## Selecting among crystals of the CsCl type by maximum zone-centre phonon frequency without LO shift

Among 9 crystals of the CsCl type, one with a maximum zone-centre phonon frequency without LO shift of 175.27 cm⁻¹, within 4.00 cm⁻¹, is wanted. Calculations with r2SCAN in GPAW 26.7.0 treat one candidate at a time. For each candidate, the mean atomic mass is known in advance, as listed below.

```
candidate  mean atomic mass (u)
LaHg                        170
YAg                          98
CdAg                        110
TaRu                        141
GaIr                        131
CoGe                         66
AlCo                         43
VCo                          55
GaRu                         85
```

Among crystals of the CsCl type, a higher mean atomic mass has in earlier results mostly gone together with a lower maximum zone-centre phonon frequency without LO shift. The search draws on this tendency. The search starts with TaRu. The result is 140.19 cm⁻¹. The value lies below the target. A lower mean atomic mass is called for, and GaIr, at 131 u, gives 177.00 cm⁻¹. This lies within the tolerance. This crystal is the one that was sought.